**Selecting from crystals that contain sulfur by Young's modulus**

Calculations with MACE-MPA-0 in MACE are used to find which of 11 crystals that contain sulfur has a Young's modulus of 16.62 GPa to within 4.00 GPa, treating one candidate at a time. Values of the volume per atom from earlier calculations are available for all candidates and are collected below.

```
candidate	volume per atom (Å³)
Cu2HgSnSe2S2 (Fmm2)	23.68
Zr4TeS3O4 (R3)	16.26
ZnSiS3 (R3c)	17.44
HfWS4 (I-4)	26.01
Ge2SnS3 (C2/m)	21.93
SmTiSO2 (P4/mmm)	14.84
NaLiTa2S6 (Cmmm)	20.84
Li2ScAsS4 (C2/m)	18.13
NaAgS (I4/mmm)	28.21
Zn2CdHgS4 (P-42m)	23.22
RbK3SeS4 (R3m)	32.99
```

For crystals that contain sulfur, the Young's modulus is mostly lower where the volume per atom is larger, according to earlier results. This relation informs the selection. The first calculation concerns Ge2SnS3. Its Young's modulus comes out at 65.06 GPa. The result lies above the target. Moving to a larger volume per atom, the next candidate is NaAgS (28.21 Å³), which gives 17.72 GPa. This crystal is therefore the one sought, and the search ends here.